**Tuning the volume per atom of TiMoSeS3 (P3m1) through the strain along [11-20] under uniaxial stress**

The aim is to find the strain along [11-20] under uniaxial stress at which TiMoSeS3 (P3m1) has a volume per atom of 18.344 Å³, to within 0.006 Å³. Each run uses PBE+D3(BJ) in GPAW 26.7.0. Calculations are available only at -1.5, -1, -0.5 and 0 %.

At 0 %, the starting point, the result is 18.384 Å³.

So far the result is too high. It is known that stretching a crystal usually gives it more volume. The search therefore moves to -1 %, which gives 18.296 Å³.

By a linear estimate from the two most recent runs, the target lies at about -0.45 %. At -0.5 %, the nearest available setting, the result is 18.341 Å³.

The target was 18.344 Å³. This result is within the tolerance, so no further run is needed.